# Screening crystals that contain nickel by volume per atom

The question here is which of 10 crystals that contain nickel has a volume per atom of 19.47 Å³, within 0.30 Å³. We calculate the volume per atom one candidate at a time, with PBEsol in VASP.

For every candidate the mean atomic mass is known in advance, as shown here.

```
candidate       structure  mean atomic mass (u)
ScNiSb       half-Heusler                    75
CoNi2PtSi4             Pm                    60
NbGaNi2            P4/mmm                    70
Zn3Ni12Ge           Im-3m                    61
NiBiO3               P4mm                    63
In3NiAg              P3m1                   102
ZrTi2NiSi4           Pmm2                    45
NiAgPdSn           P4/mmm                    98
Hf2Ni8As3P           Amm2                    77
Fe3Co2Ni6Pt            Pm                    69
```

Previous results for crystals that contain nickel show volume per atom mostly increasing with mean atomic mass, so the candidates are chosen with that in mind.

1. The first candidate is NiBiO3, and its volume per atom comes out at 11.20 Å³.
2. Since we fell short, the next choice is NiAgPdSn, with a higher mean atomic mass of 98 u. Its result is 15.21 Å³.
3. Too low, so we pick a candidate with a higher mean atomic mass. In3NiAg has 102 u and gives 19.46 Å³.

That matches 19.47 Å³ within the tolerance, so this crystal is the one, found after three runs.